Exercise: adjusting the biaxial strain in the (0001) plane to set the strain normal to the plane of AlIn5N6 (P3m1)

Using Quantum ESPRESSO 7.5 with PBE, we search for the biaxial strain in the (0001) plane at which the strain normal to the plane of AlIn5N6 (P3m1) equals -0.5 % within 0.1 %. Calculations are possible at -1.5, -0.75, +0.75 and +1.5 %, but not at any setting in between.

At +1.5 %, the first calculation gives -1.0 %. Our value is too low. It is known that a crystal that is stretched in a plane usually gets thinner across it, so the search continues with -0.75 %. This gives 0.5 %. From a straight line through the two most recent points, the target lies near +0.75 %. At +0.75 %, the nearest available setting, the result is -0.5 %. The target of -0.5 % is met within the tolerance, and the search ends here.